At which thickness of a film with (11-20) faces does the work function of InHg (R-3m) equal 4.096 eV, within 0.010 eV? Calculations with PBE+D3 in CP2K settle it. All structures had first been relaxed with PBE. Settings are fixed in advance. They are 5.6, 7.4, 9.3 and 11.1 Å, and runs are possible at these only.

First run: at 9.3 Å, the value is 3.874 eV. That is too low. The direction is not yet known. A second run goes at 7.4 Å. It gives 4.016 eV. The last step went the right way. It did not go far enough. The next run is at 5.6 Å. It gives 4.090 eV. That is close enough to 4.096 eV. No further runs are needed.